### Matching a wanted minimum direct gap within a set of crystals that contain fluorine

Which of 9 crystals that contain fluorine has a minimum direct gap of 6.713 eV, within 0.200 eV? We calculate the minimum direct gap for one candidate at a time, with G0W0@PBE in VASP. The atomic positions and cells had been relaxed with PBEsol before these runs.

The known values of the mean atomic mass are these:

```
candidate,structure,mean atomic mass (u)
BaCdPF,P4/nmm,74.9
KAlAgF5,Pmmm,33.6
Li2HfF6,P-31m,34.0
RbCdF3,cubic perovskite,51.0
MgF2,fluorite,20.8
KNaMgF4,I4mm,23.2
KHF2,I4/mcm,19.5
LiCdF3,cubic perovskite,35.3
MgF2,rutile,20.8
```

The mean atomic mass helps us here. In earlier results for crystals that contain fluorine, crystals with a higher mean atomic mass mostly had a smaller minimum direct gap.

1. The search begins with MgF2 (fluorite), which gives 11.004 eV.
2. This is too high. So we pick a crystal with a higher mean atomic mass: RbCdF3, with 51.0 u. It gives 7.775 eV.
3. Too high. We need a higher mean atomic mass, so we take BaCdPF (74.9 u). It gives 1.875 eV.

The search ends here without a match. From the results so far and the rule behind the search, the wanted crystal should have a mean atomic mass between 51.0 u and 74.9 u. No untried candidate falls in that range. The closest result was that of RbCdF3, at 7.775 eV.